**Matching a density of states near the Fermi level within films with (010) faces that contain tungsten**

This search goes through 11 films with (010) faces that contain tungsten until one reaches a density of states near the Fermi level of 0.74 states/eV per atom within 0.02 states/eV per atom. Calculations use PBEsol in the unnamed plane-wave code, one candidate at a time.

The table lists the mean nearest-neighbour distance of each candidate, taken from earlier calculations.

```
candidate       crystal structure                     film  mean nearest-neighbour distance (Å)
Ru2W2SeO7(010)                  –  14 Å, Se at the surface                               1.9981
NbW(010)                     Cmmm                   11.3 Å                               2.7320
ThWB4(010)                   Cmmm                   14.4 Å                               2.0366
TaNb2WO8(010)                Cmm2                    7.0 Å                               1.9330
WMo4C5(010)                     –  14 Å, Mo at the surface                               2.1410
WP2(010)                     C2/m                    9.4 Å                               2.3758
TaWMoP3(010)                 Amm2                    4.9 Å                               2.4415
WMo(010)                     Pmm2                    6.7 Å                               2.6577
Ta2NbWMo2(010)               Cmm2                    4.6 Å                               2.6429
TaW6(010)                    Fmmm                    9.0 Å                               2.6894
AlWO4(010)                 P2_1/c                    6.8 Å                               1.8471
```

The choice of candidate follows a trend seen in earlier results for films with (010) faces that contain tungsten: a larger mean nearest-neighbour distance mostly comes with a higher density of states near the Fermi level.

First, ThWB4(010) is calculated, giving a density of states near the Fermi level of 0.36 states/eV per atom. Too low. The next candidate, WP2(010), has a larger mean nearest-neighbour distance of 2.3758 Å and gives 0.45 states/eV per atom. Below the target, so the search turns to a larger mean nearest-neighbour distance. NbW(010), at 2.7320 Å, yields 0.79 states/eV per atom. The last two results, on a straight line, reach the target at a mean nearest-neighbour distance of about 2.6796 Å. We take TaW6(010) (2.6894 Å), the nearest remaining, and get 0.74 states/eV per atom. With this result, the sought crystal is found and the search is complete.